**Dependence of the band gap of HfO2 (fluorite) on isotropic strain**

The isotropic strain at which the band gap of HfO2 (fluorite) reaches 3.63 eV, within 0.01 eV, is determined from LDA calculations performed with the unnamed plane-wave code. The search was confined to the discrete settings -3, -2.5, -2, -1.5, -1, -0.5, 0, +0.5, +1, +1.5, +2, +2.5 and +3 %.

The first run, at 0 %, gives 3.66 eV. Being too high, this value is followed by a second run at +2 %, which is needed to determine the direction of change and gives 3.52 eV.

The target is estimated at roughly +0.43 % by a straight line through the last two points. The calculation is performed at the nearest available setting, +0.5 %, giving 3.63 eV. The target of 3.63 eV is thus met within the tolerance, and no further runs were required.